This page records a search for the pressure that brings the lattice parameter c of Al2InF9 (P4/mmm) to 11.274 Å (tolerance 0.009 Å), using PBEsol in Quantum ESPRESSO. Runs are possible at 0, 1.5, 3 and 6 GPa and at no other settings.

I began with 0 GPa and got 11.323 Å. The result so far is too high. Since pressure usually shortens the lattice parameters, I moved to 1.5 GPa, which gives 11.274 Å. That is close enough to 11.274 Å, so I ended the search here.